Identifying a crystal with a given formation energy among crystals that contain cadmium

Which of the 12 crystals that contain cadmium has a formation energy of −2.68 eV/atom, within 0.09 eV/atom? To answer this, candidates were calculated one after another with MACE-MPA-0+D3(BJ) in MACE.

Values of volume per atom for each candidate, taken from earlier calculations, are listed below.

```
candidate       structure  volume per atom (Å³)
CdHgS2              F-43m                 25.72
CdAl2O4            spinel                 10.57
CdS           zinc blende                 25.32
Zn5Cd3O8               Pm                 13.62
Sc2CdO4            spinel                 13.02
CdS              wurtzite                 25.33
Cd5Te3Se2              Cm                 32.38
Mg5CdO6                Cm                 12.52
Zn2CdHgSe3S            Pm                 24.89
Cd5Hg3Te6SeS           P1                 32.97
Mg2ZnCdSe2S2           Cm                 18.98
Zn2Ga2CdO6            R3m                 12.03
```

The selection relied on a trend seen in earlier results for crystals that contain cadmium, in which a larger volume per atom usually accompanies a higher formation energy.

1. The search started with Zn2Ga2CdO6, yielding −1.67 eV/atom.
2. With the result above the target, the search moved to CdAl2O4, whose volume per atom is smaller at 10.57 Å³, and obtained −2.64 eV/atom.

As the value lies within the tolerance, this is the crystal sought, found after two runs.